**Target density of Al2SbAs (P-4m2) by varying the biaxial strain in the (001) plane**

Question: which biaxial strain in the (001) plane gives Al2SbAs (P-4m2) a density of 3.970 g/cm³, to within 0.005 g/cm³? Runs with GPAW at the PBEsol level settle it. No setting other than -0.75, 0, +0.75 and +1.5 % can be run.

The first run, at 0 %, gives 4.014 g/cm³. The current value is too high. Stretching a crystal usually lowers its density, so +1.5 % is the next choice, and it gives 3.958 g/cm³. With the target between the values at 0 % and +1.5 %, a run at +0.75 % follows, giving 3.985 g/cm³. The search ends without a match. The target, 3.970 g/cm³, lies between the results for the neighbouring settings +0.75 % and +1.5 %, yet both miss it by more than the tolerance. +1.5 % comes closest, at 3.958 g/cm³. Linear interpolation puts the target near +1.17 %.